**Mean nearest-neighbour distance of NbMoN2 (P-6m2) versus shear strain between [0001] and [1-100]: search for a target value**

The aim is to find the shear strain between [0001] and [1-100] at which the mean nearest-neighbour distance of NbMoN2 (P-6m2) reaches 2.184 Å, within 0.003 Å. Calculations with PET-OMat-S in UPET are used. The available settings are limited to 0, +2.25, +4.5 and +6.75 %.

The first run, at 0 %, gives 2.202 Å.

With the value of the first run too high at the extreme setting, the search can proceed in one direction only. It continues with +2.25 %, giving 2.185 Å. With the target of 2.184 Å met within tolerance, no further run is needed. The search took two runs.